For Si3N4 (P31c), the minimum direct gap depends on the biaxial strain in the (11-20) plane. We look for the setting that gives 4.858 eV, within 0.004 eV, using RPBE in VASP 6.6.1. Before these calculations, each structure had been relaxed with PBEsol. Not every setting can be computed. The runs are limited to -1, -0.5, 0, +0.5 and +1 %.

A first calculation at 0 % gives 4.832 eV. Too low. Since one run gives no direction, the next run is at +1 %, and it yields 4.859 eV. The result lies within the tolerance, so no further runs are needed. If we interpolate between the runs, 4.858 eV is reached exactly at roughly +0.963 %.